### Finding a crystal with a given electronic permittivity among crystals that contain strontium

Here is the question. Which of these 9 crystals that contain strontium has an electronic permittivity of 3.8, within 0.1? We calculate the electronic permittivity one candidate at a time, with PBE in VASP.

Here is the band gap of each candidate. We know these from earlier calculations.

| candidate | band gap (eV) |
|---|---|
| BaSrHfSnO6 (I-4) | 3.8 |
| SrCaTi2O6 (I-42m) | 2.1 |
| BaSrZrSnO6 (I-4) | 3.8 |
| BaSrTiPbO6 (Pmm2) | 1.2 |
| BaSrO2 (P4/mmm) | 2.3 |
| Sr4H4Br3Cl (I4mm) | 3.9 |
| SrF2 (fluorite) | 6.7 |
| SrTiO3 (R3m) | 2.1 |
| SrTiSnPbO6 (F-43m) | 2.9 |

Earlier results for crystals that contain strontium show a trend. Those with a larger band gap mostly have a lower electronic permittivity. We use this to guide the choice. Take SrTiSnPbO6 first. It gives 6.0. That is too high. So we want a crystal whose band gap is larger. We take SrF2, with a band gap of 6.7 eV. It gives 2.2. That is too low. So we want a crystal whose band gap is smaller. We take Sr4H4Br3Cl, with a band gap of 3.9 eV. It gives 3.8. This meets 3.8 within the tolerance. So the search has found its crystal.